We looked for a crystal among 13 crystals that contain nitrogen whose volume per atom is 20.98 Å³, within 0.50 Å³, calculating one candidate at a time using GFN1-xTB in tblite 0.8.0.

For each candidate the mean atomic mass is already known. It is listed here.

| candidate | structure | mean atomic mass (u) |
|---|---|---|
| BN | wurtzite | 12.41 |
| Ga2InSbN4 | P-42m | 54.01 |
| ScGa3N4 | Pm | 38.77 |
| B3As2N | P3m1 | 32.71 |
| B6PN5 | P31m | 13.82 |
| Si5PbN8 | R-3m | 32.83 |
| Al6P5N | C222 | 27.56 |
| B6AsN5 | P31m | 17.48 |
| ScIn6BN8 | P-42m | 53.55 |
| HfSi4GeN8 | P1 | 33.97 |
| Ti2VCN2 | Immm | 31.12 |
| GaB3As2N2 | R3m | 35.00 |
| Ga4As2PN | Pm | 59.21 |

Within crystals that contain nitrogen, the mean atomic mass and the volume per atom have mostly risen together in earlier results: a higher mean atomic mass, a larger volume per atom. That helps decide where to look.

1. A first calculation for Si5PbN8 yields a volume per atom of 9.75 Å³.
2. The result lies below the target. We therefore moved to a higher mean atomic mass and tried Ga4As2PN (59.21 u), which gives 20.77 Å³.

So this is the crystal we were after, and no further candidates need checking.